Problem: at which pressure does the mean nearest-neighbour distance of MgSiO3 (R-3) reach 1.8178 Å, within 0.0010 Å? Calculations with PET-OMAD-S in UPET 0.3.1 answer this. The setting must be one of 0, 3, 6, 9 and 12 GPa, as no other runs are possible.

Run one is made at 6 GPa and gives 1.8031 Å. Known from physics: pressure usually brings the atoms closer together. With the current value too low, the search moves to 0 GPa and obtains 1.8182 Å.

Since this lies within the tolerance of the target value, no further runs are needed. Between the runs, an interpolation gives about 0.16 GPa for exactly 1.8178 Å.